Selecting a crystal from crystals that contain zinc by its degree of spin polarisation near the Fermi level

The aim is to find which of 11 crystals that contain zinc has a degree of spin polarisation near the Fermi level of 82 %, within 3 %. The degree of spin polarisation near the Fermi level is calculated for one candidate at a time, with PBEsol in Quantum ESPRESSO 7.5. The candidates are listed below together with their mean nearest-neighbour distance. Each value is taken from earlier calculations.

| candidate | structure | mean nearest-neighbour distance (Å) |
|---|---|---|
| Mn3Zn4Ag | Cmmm | 2.600 |
| ZnNiPt2 | P4/mmm | 2.624 |
| Mn2ZnAl | P4/mmm | 2.585 |
| Mn3Zn4Ni | Cmmm | 2.555 |
| ZnCo2Ni | P4/mmm | 2.453 |
| MnZnO2 | P-6m2 | 2.047 |
| NbZn2Fe | P4/mmm | 2.607 |
| ZnCuSn2O6 | R3 | 2.038 |
| ZnCo | WC type | 2.530 |
| MnZnTe2 | P-3m1 | 2.831 |
| Mn3Zn4W | P4/mmm | 2.553 |

Within crystals that contain zinc, earlier results show a trend. Those whose mean nearest-neighbour distance is larger mostly have a degree of spin polarisation near the Fermi level that is lower. This trend guides which candidate is taken next. Beginning with Mn3Zn4Ag, the calculated degree of spin polarisation near the Fermi level is 55 %. Since the result is too low, ZnCo2Ni is chosen next for its smaller mean nearest-neighbour distance of 2.453 Å. It yields 72 %. Being below the target, this calls for a candidate with a smaller mean nearest-neighbour distance. MnZnO2, at 2.047 Å, gives 80 %. The result meets the target of 82 % within the tolerance. This crystal is the one sought, and the search ends after three runs.